Goal: one of 12 crystals that contain sodium with a formation energy of -1.6730 eV/atom, within 0.0900 eV/atom. Candidates are calculated singly with PBE in Quantum ESPRESSO. For each candidate, the volume per atom from earlier calculations is:

<table>
<tr><th>candidate</th><th>structure</th><th>volume per atom (Å³)</th></tr>
<tr><td>Na2MgC2O6</td><td>R-3</td><td>10.9</td></tr>
<tr><td>NaCu4S4</td><td>P-3m1</td><td>17.2</td></tr>
<tr><td>Na2Hf2O5</td><td>P4/mmm</td><td>14.4</td></tr>
<tr><td>Na3LiC2O6</td><td>Cm</td><td>12.2</td></tr>
<tr><td>NaLaW2O8</td><td>I-4</td><td>14.4</td></tr>
<tr><td>NaBS2</td><td>R3m</td><td>18.1</td></tr>
<tr><td>Ba2NaLiPd2H6</td><td>P-3m1</td><td>15.5</td></tr>
<tr><td>Na4MgZnSi2O8</td><td>P1</td><td>13.1</td></tr>
<tr><td>NaHg2</td><td>P6/mmm</td><td>25.8</td></tr>
<tr><td>NaLaSn2O6</td><td>P4/mmm</td><td>13.6</td></tr>
<tr><td>NaTaO3</td><td>R3c</td><td>12.2</td></tr>
<tr><td>NaHf2CuSe5</td><td>Cmcm</td><td>24.4</td></tr>
</table>

For crystals that contain sodium, earlier results link a larger volume per atom to a higher formation energy in most cases. I pick candidates with this in mind.

First I calculate NaHf2CuSe5 and get -1.1689 eV/atom. That is too high, so I take a crystal with a smaller volume per atom next: NaBS2, whose volume per atom is 18.1 Å³. It gives -0.3085 eV/atom. The rule of thumb fails for NaBS2: its result is further from the target. So the volume per atom does not settle it, and I keep searching. Since the result is too high, I moved to Na3LiC2O6, whose volume per atom is smaller at 12.2 Å³, and this gives -1.7304 eV/atom. This is the crystal I was looking for, so the search ends here.